# Target energy above the bulk within sheets that contain selenium

Which of these 14 sheets that contain selenium has an energy above the bulk of 0.295 J/m², give or take 0.005 J/m²? We work through them one by one with PBE+D3(BJ) runs in Quantum ESPRESSO. For a start, here is the mean nearest-neighbour distance of each candidate from earlier calculations.

\begin{tabular}{lrr}
\hline
candidate & form & mean nearest-neighbour distance (Å) \\
\hline
Ga2SeS & 3 layers & 2.4085 \\
Al2SeS & 3 layers & 2.3833 \\
Bi4TeSe5 & 2 layers & 2.9165 \\
InSe & 4 layers & 2.6880 \\
Sn4SeS7 & 2 layers & 2.5963 \\
InSbSe3 & single layer & 2.7705 \\
InBiSe3 & single layer & 2.7707 \\
Bi2Se3 & 2 layers & 2.9025 \\
In2SeS & 3 layers & 2.5959 \\
Sn2Pb2Se3S3 & single layer & 2.6869 \\
SiSeS & 3 layers & 2.3725 \\
GeSe2 & 2 layers & 2.5711 \\
GeSnSe4 & 2 layers & 2.6107 \\
InSb3Te3Se3 & single layer & 2.8457 \\
\hline
\end{tabular}

In earlier results for sheets that contain selenium, those with a larger mean nearest-neighbour distance mostly showed a higher energy above the bulk. So we lean on the mean nearest-neighbour distance when choosing. GeSnSe4 goes first and gives 0.388 J/m². Too high, so we chose Al2SeS, with a smaller mean nearest-neighbour distance of 2.3833 Å. It gives 0.294 J/m². This is the crystal we were looking for, found after two runs.